To find the strain along [0001] under uniaxial stress for which the band gap of Al3GaO6 (R3) is 4.675 eV (within 0.010 eV), I ran a series of PBEsol calculations in Quantum ESPRESSO. Only 0, +1, +2 and +3 % can be used as settings.

I started at +2 %, which gives 4.643 eV. This is below the target, and a single run does not show which way to go, so I made a second run at +1 %. It gives 4.713 eV. The search ends without a setting inside the tolerance. Settings +1 % and +2 % are neighbours and bracket the target of 4.675 eV, yet both miss it. I report +2 % as the closest, giving 4.643 eV, and a linear interpolation between +1 % and +2 % places the target at roughly +1.5 %.